Our aim was to find a candidate among 13 crystals that contain scandium with a volume per atom within 0.30 Å³ of 11.88 Å³. The calculations were done one crystal at a time in GPAW with LDA. We already have the mean atomic mass for all candidates. It is given in the following table.

\begin{tabular}{lr}
\hline
candidate & mean atomic mass (u) \\
\hline
YScAl2O6 (P4/mmm) & 28.38 \\
ScInN2 (R-3m) & 46.95 \\
Sc2TaNbO8 (P2) & 40.98 \\
YScN2 (P4/mmm) & 40.47 \\
ScGaCuC2 (P-4m2) & 40.45 \\
Sc3AlIn2N6 (C2/m) & 39.63 \\
LaScO3 (P-6m2) & 46.37 \\
CaScGeH (P-6m2) & 39.67 \\
Sc3Al4Ni (Im-3m) & 37.69 \\
ScB3N4 (P-43m) & 16.68 \\
Sc2GaInO6 (P-3m1) & 37.04 \\
Sc4Sb3As (Pm-3m) & 77.50 \\
YScGa10Co2 (Pmmm) & 67.78 \\
\hline
\end{tabular}

To pick candidates, we used a trend from earlier results for crystals that contain scandium. There, a higher mean atomic mass mostly comes with a larger volume per atom. First we calculated Sc4Sb3As: 22.58 Å³. This is higher than we want, so we went to Sc3Al4Ni, whose mean atomic mass of 37.69 u is lower. We get 16.68 Å³. The value is above the target, so we picked ScB3N4, which has a lower mean atomic mass (16.68 u). Its result is 7.51 Å³. Drawing a straight line through the two latest results, we expect the target near a mean atomic mass of 26.69 u. The closest remaining candidate is YScAl2O6 at 28.38 u, which gives 9.46 Å³. Since this is too low, the next candidate should have a higher mean atomic mass. We chose Sc2GaInO6 (37.04 u) and got 11.73 Å³. This crystal fits the target of 11.88 Å³, and the search ends after five runs.